At which biaxial strain in the (0001) plane does the mean nearest-neighbour distance of CdHgS2 (P3m1) come to 2.5095 Å? The tolerance is 0.0020 Å. To answer this, I ran LDA calculations in GPAW. Runs are possible only at the following settings: -1.2, 0, +1.2 and +2.4 %.

The first calculation is at 0 %. The result is 2.4998 Å. So far the result is too low. Since stretching a crystal usually moves its atoms apart, the next setting should be +2.4 %. The run with +2.4 % gives 2.5211 Å. Following a straight line through the last two points, the target lies near +1.1 %. The next run is therefore at +1.2 %. It gives 2.5105 Å. The result matches 2.5095 Å within the tolerance. So the search stops after three runs.